### The share of S replaced by Se at which MoTeS (single layer) attains a specified mean nearest-neighbour distance

This brief records a search for the share of S replaced by Se that brings the mean nearest-neighbour distance of MoTeS (single layer) to 2.62 Å, to within 0.01 Å, using PBE as implemented in GPAW. Only the settings 0, 25, 50, 75 and 100 % are accessible to the calculations.

The first run, at 0 %, gives 2.53 Å. An extreme setting was used for the first run, and the resulting value fell short of the target. The remaining settings all lie on one side of it. Of these, 50 % came next and gave 2.55 Å.

The last step went in the right direction but not far enough, so 75 % is tried next. It gives 2.57 Å. Moving further in the same direction, the next run is made at 100 %, with the result 2.61 Å. This lies within the tolerance, and the search ends here.